The aim is to find the pressure that brings the lattice parameter c of TaW3S8 (Pmm2) to 5.566 Å, within 0.005 Å. We answer this with r2SCAN+D3(BJ) in VASP 6.6.1. The available settings are limited to 0, 2, 4 and 8 GPa.

A first run at 4 GPa gives a value of 5.508 Å. The current value is too low. Since pressure usually shortens the lattice parameters, the next run uses 2 GPa and gives 5.535 Å. The last two runs define a straight line that meets the target at about -0.3 GPa. We therefore calculate at 0 GPa, the nearest option, which gives 5.565 Å. This value is within the tolerance, which ends the search.